**Target electron affinity: a search among films that contain tellurium**

The question is which of 8 films that contain tellurium has an electron affinity of 4.061 eV, within 0.030 eV. We calculate the electron affinity one candidate at a time with PBEsol+D3 in SIESTA 5.4.2. For each candidate, the band gap from earlier calculations is listed below.

| candidate | crystal structure | film | band gap (eV) |
|---|---|---|---|
| Zn3Te2Se(11-20) | P3m1 | 8.5 Å | 1.9 |
| ZnTe(10-10) | – | 7 Å, Te at the surface | 1.9 |
| CdTe(11-20) | wurtzite | 6.9 Å | 2.1 |
| HgTe(10-10) | wurtzite | 12.0 Å | 0.9 |
| Hg5TeSe4(100) | I-4m2 | 8.8 Å | 0.8 |
| ZnHg2Te3(010) | Imm2 | 6.9 Å | 1.3 |
| HgCdTe2(100) | Pmn2_1 | 6.9 Å | 1.8 |
| Zn2TeSe(10-10) | – | 7 Å, Se at the surface | 2.1 |

The choice is guided by earlier results for films that contain tellurium, where a larger band gap usually came with a smaller electron affinity.

The first candidate is Hg5TeSe4(100), and its electron affinity comes out at 4.574 eV. Too high. Next is ZnHg2Te3(010), whose band gap is larger at 1.3 eV, and it gives 3.655 eV. We fell short, so the next pick has a smaller band gap. That is HgTe(10-10), with 0.9 eV, giving 4.064 eV. This crystal fits the requirement, which wraps up the search after three runs.